**Finding a crystal with a set band gap among crystals that contain hydrogen**

Question: which of 12 crystals that contain hydrogen reaches a band gap of 2.03 eV, within 0.10 eV? I compute candidates one by one using LDA in Quantum ESPRESSO 7.5. All calculations start from structures relaxed with PBEsol.

Below, I list the known mean atomic mass of every candidate.

| candidate | structure | mean atomic mass (u) |
|---|---|---|
| CsH | rock salt | 67.0 |
| Li4H8IBr2ClO4 | Pm | 21.1 |
| LiAg3H4F8 | R-3m | 30.4 |
| ScZrH4 | R-3m | 23.4 |
| Mg4H7F | Amm2 | 10.3 |
| CsTlH2 | R-3m | 84.8 |
| NaAgH2F4 | C2/m | 26.1 |
| ZnCdB4H16 | Cmm2 | 10.8 |
| CsKHCl | P4mm | 52.1 |
| NaHO | P2_1/m | 13.3 |
| BaH2 | fluorite | 46.4 |
| KH | rock salt | 20.1 |

Among crystals that contain hydrogen, a higher mean atomic mass has mostly gone with a smaller band gap in earlier results. This guides which candidate I try next. The first candidate is ZnCdB4H16, and its band gap comes out as 3.46 eV. Above the target, so the next candidate should have a higher mean atomic mass. LiAg3H4F8, at 30.4 u, gives 1.61 eV. Drawing a straight line through the last two points, I expect the target at a mean atomic mass of roughly 26.0 u. I pick NaAgH2F4 (26.1 u) and get 2.19 eV. The search closes without a hit. Aiming at 2.03 eV, I expected the wanted mean atomic mass to fall between 26.1 u and 30.4 u, following the results so far and the search rule. No candidate left untried falls in that range. My closest result was 2.19 eV, for NaAgH2F4.